Searching crystals that contain aluminium for a target estimated Vickers hardness

The task is to find, among 15 crystals that contain aluminium, a crystal with an estimated Vickers hardness of 4.1 GPa, to within 0.2 GPa. Each candidate is calculated separately with PET-MAD-S 1.6 in UPET.

The table below lists the bulk modulus of each candidate from earlier calculations.

| candidate | structure | bulk modulus (GPa) |
|---|---|---|
| AlIn4BAs5P | Cm | 65 |
| Al5Sb2As3 | Cm | 60 |
| AlGa3SbAs3 | Pmm2 | 61 |
| Al5InSb4As2 | P3m1 | 54 |
| AlInSbAs | P3m1 | 53 |
| Al2InAsP2 | Cm | 69 |
| Al4Ga2AsN5 | Cm | 167 |
| AlIn4Sb3As2 | Cm | 49 |
| Al3GaInAs5 | R3m | 64 |
| AlGa4Sb5 | I-4m2 | 49 |
| Al3In2Sb5 | Imm2 | 47 |
| Al2Ga4SbAs3P2 | Cm | 68 |
| Al4In2PN5 | P3m1 | 153 |
| Al3GaIn2P6 | P31m | 75 |
| AlGaAsN | Pmm2 | 107 |

Among crystals that contain aluminium, a higher bulk modulus has mostly gone with a higher estimated Vickers hardness in earlier results. The search uses this to choose candidates.

1. We start with Al2Ga4SbAs3P2 and obtain an estimated Vickers hardness of 6.2 GPa.
2. Since the value is above the target, the next choice is Al3In2Sb5, whose bulk modulus is lower at 47 GPa. The result is 3.6 GPa.
3. The value is too low. AlInSbAs, with a higher bulk modulus of 53 GPa, comes next and gives 3.8 GPa.
4. This is too low, so the next candidate has a higher bulk modulus: Al5InSb4As2, with 54 GPa. It gives 4.3 GPa.

This crystal meets the target of 4.1 GPa, and the search stops here.